At which share of Co replaced by Ni does Ti2CoW (P4/mmm) reach a density of 9.50 g/cm³, within 0.01 g/cm³? Runs with PET-OMat-S in UPET 0.3.1 answer this. Runs are possible only at 0, 33.3, 66.7 and 100 %.

The starting run, at 100 %, yields 9.44 g/cm³. Run one sat at the edge of the available settings and came out too low. With one side left to search, 33.3 % is next. Result: 9.54 g/cm³. The last two runs put the target at about 60 % on a straight line. The closest setting, 66.7 %, gives 9.49 g/cm³. This result is close enough to 9.50 g/cm³, and the search ends.